# A search for band gap among crystals that contain arsenic

Here we search 10 crystals that contain arsenic for a band gap of 0.190 eV, to within 0.040 eV. Each candidate is calculated in turn with PBEsol, using GPAW. The structures used here had been relaxed beforehand with a different method, PBE. The table below gives the known mean atomic mass of each candidate.

| candidate | structure | mean atomic mass (u) |
|---|---|---|
| LiFeAs2O7 | C2 | 29.5 |
| NaSc3HgSb2As2 | Cmm2 | 83.5 |
| In5AsP3N | Cm | 75.6 |
| ZrHfAs2P2 | Pm | 80.3 |
| KMg2AsS | I-4m2 | 38.9 |
| InBAsP | P-4m2 | 57.9 |
| BaNiCuAs2 | I-4m2 | 81.9 |
| Ga2In4As3N3 | Cm | 72.1 |
| LiCdAsO4 | I-4 | 36.9 |
| Al2SbAs | P3m1 | 62.7 |

Among crystals that contain arsenic, a higher mean atomic mass has mostly gone with a smaller band gap in earlier results. That is used here to pick candidates. The first candidate is ZrHfAs2P2, with a band gap of 0.000 eV. Since the value falls short, we turn to Ga2In4As3N3, with a lower mean atomic mass of 72.1 u. The result is 0.000 eV. Below target. Next is Al2SbAs, chosen for its lower mean atomic mass (62.7 u), and it gives 0.229 eV. That is a match, which ends the search after three runs.